### Volume per atom of SiO2 (rutile) as a function of strain along [100] under uniaxial stress

The strain along [100] under uniaxial stress at which the volume per atom of SiO2 (rutile) reaches 7.744 Å³, within 0.008 Å³, is sought by calculations with mBEEF in VASP. Runs are restricted to -3, -2, -1 and 0 %.

A first run is made at 0 % and gives 7.766 Å³. Because stretching a crystal usually gives it more volume, and the value so far is too high, the search was moved to -1 %. A value of 7.727 Å³ was found. No setting gives a result within the tolerance. The target of 7.744 Å³ lies between the results for the neighbouring settings -1 % and 0 %, but neither is close enough. The closest is -1 %, with 7.727 Å³. A straight line between the two results reaches 7.744 Å³ at about -0.6 %.